**Finding the thickness of a film with (100) faces at which MgGeN2 (Pna2_1) reaches a target surface energy**

The surface energy of MgGeN2 (Pna2_1) depends on the thickness of a film with (100) faces. Using PBE in Quantum ESPRESSO 7.5, we search for the setting that brings it to 1.468 J/m², within 0.006 J/m². The setup permits calculations at 5.6, 8.3, 11.1 and 13.9 Å, and no other values can be chosen.

Starting at 11.1 Å, the value comes out as 1.588 J/m².
The result exceeds the target. With only one run, the direction is not yet known, so 8.3 Å is tried next, giving 1.570 J/m².
The direction is correct, yet the step was too small. We proceed to 5.6 Å and obtain 1.470 J/m².
Since this is within the tolerance, the search is complete.